**Choosing the biaxial strain in the (100) plane for a set strain normal to the plane in HfTa3C4 (C2/m)**

The task is to find the biaxial strain in the (100) plane at which HfTa3C4 (C2/m) has a strain normal to the plane of 0.62 %, within 0.10 %. The calculations use PBEsol in VASP. Runs are possible only at -2, -1, +1 and +2 %.

The search begins at -2 %, which gives 1.40 %. So far the value is too high. It is known that a crystal that is stretched in a plane usually gets thinner across it. This points to -1 % as the next setting. The result is 0.68 %. This lies within the tolerance. The search ends after two runs.